My question here is which of 10 crystals of space group Cm that contain oxygen reaches an effective electron mass of 0.523 mₑ, with a tolerance of 0.040 mₑ. I answered it by calculating candidates one after another with PBE in VASP.

The following table summarises the band gap of each candidate, taken from calculations carried out earlier.

```
candidate    band gap (eV)
BaZr2PbO6            3.388
CsRbNa2H4O4          2.443
Si2Ge2SN4O           3.317
GeSn5O6              0.608
MgCdSn2O6            1.226
ZnGeSn2O4            1.294
V2O5                 1.427
LaY2ScO6             3.333
LuNb2AlO8            3.204
Zr4SN4O              2.012
```

Among crystals of space group Cm that contain oxygen, a larger band gap has mostly gone together with a larger effective electron mass in earlier results, and I let this guide my choice.

The search starts with BaZr2PbO6. Its effective electron mass is 0.657 mₑ. Too high. The next choice is therefore LaY2ScO6, with a smaller band gap of 3.333 eV. Its result is 1.293 mₑ. Contrary to expectation, LaY2ScO6 moves the result away from the target. The band gap is thus only a partial guide, but I keep to the search. Since the value exceeds the target, the next candidate should have a smaller band gap. I chose CsRbNa2H4O4 (2.443 eV) and obtained 0.519 mₑ. The search is over: this is the crystal that meets the target of 0.523 mₑ.